Searching among crystals of space group P3m1 that contain sulfur for a wanted formation energy

Using r2SCAN+D3(BJ)-ATM in the unnamed code, we calculate the formation energy of 11 crystals of space group P3m1 that contain sulfur one by one until a value of -0.21 eV/atom, within 0.03 eV/atom, turns up.

Here are the candidates with their known mean atomic masses:

```json
[
  {"candidate": "Zn8Te2Se3S3", "mean atomic mass (u)": 69.5},
  {"candidate": "TiNb2SnS8", "mean atomic mass (u)": 50.7},
  {"candidate": "VWSeS3", "mean atomic mass (u)": 68.3},
  {"candidate": "SnSeS", "mean atomic mass (u)": 76.6},
  {"candidate": "HfNb2SnS8", "mean atomic mass (u)": 61.6},
  {"candidate": "ZrNb2SnS8", "mean atomic mass (u)": 54.4},
  {"candidate": "Ga2In2Se3S", "mean atomic mass (u)": 79.8},
  {"candidate": "In2TeS", "mean atomic mass (u)": 97.3},
  {"candidate": "Hg8Te2Se3S3", "mean atomic mass (u)": 137.1},
  {"candidate": "Ga3In5Te2Se2S4", "mean atomic mass (u)": 82.8},
  {"candidate": "TaMoTeS3", "mean atomic mass (u)": 83.4}
]
```

For crystals of space group P3m1 that contain sulfur, earlier results show that the formation energy is mostly higher where the mean atomic mass is higher. We let this guide the search.

The first candidate is Ga2In2Se3S, with a formation energy of -0.68 eV/atom. The result is below the target, which points to a crystal with a higher mean atomic mass. For In2TeS, with a mean atomic mass of 97.3 u, the value obtained is -0.56 eV/atom. Because the result is too low, Hg8Te2Se3S3 is calculated next. Its mean atomic mass of 137.1 u is higher, and it yields -0.21 eV/atom. The value is within the tolerance, so the search ends with this crystal after three runs.